Among films with (110) faces that contain sulfur, a crystal with the wanted ionisation energy

This section searches 11 films with (110) faces that contain sulfur for one whose ionisation energy is 3.48 eV, within 0.05 eV. Each candidate is calculated in turn with PBE in the unnamed plane-wave code.

The table below collects the mean nearest-neighbour distance of the candidates, as found in earlier calculations.

| candidate | crystal structure | film | mean nearest-neighbour distance (Å) |
|---|---|---|---|
| BaS(110) | rock salt | 6.8 Å | 3.1337 |
| HfPtSe2S2(110) | Imm2 | 5.3 Å | 2.4226 |
| Pb2SeS(110) | P4mm | 12.3 Å | 2.8040 |
| Ga2Ag2SeS3(110) | – | 8 Å, Se at the surface | 2.3699 |
| Pb7SeS6(110) | C2/m | 8.3 Å | 2.7355 |
| TiS2(110) | Pca2_1 | 12.7 Å | 2.3579 |
| Li2S(110) | antifluorite | 4.0 Å | 2.3704 |
| SnS2(110) | I-42d | 15.2 Å | 2.3920 |
| Pb6Te2SeS3(110) | P2/m | 11.5 Å | 2.8699 |
| Pb5Se3S2(110) | C2/m | 4.1 Å | 2.7340 |
| SnSeS(110) | Imma | 5.4 Å | 2.5447 |

Since earlier results for films with (110) faces that contain sulfur show that those with a larger mean nearest-neighbour distance mostly have a lower ionisation energy, the mean nearest-neighbour distance of each candidate offered a guide to where its ionisation energy would lie.

For the first candidate, Li2S(110), the calculated ionisation energy is 5.24 eV. With the value too high, a candidate with a larger mean nearest-neighbour distance follows. Pb6Te2SeS3(110), whose mean nearest-neighbour distance is 2.8699 Å, gives 4.66 eV. This is too high, so a crystal with a larger mean nearest-neighbour distance is next: BaS(110), whose mean nearest-neighbour distance is 3.1337 Å. It gives 3.49 eV. This matches the target of 3.48 eV, so the search stops with this crystal.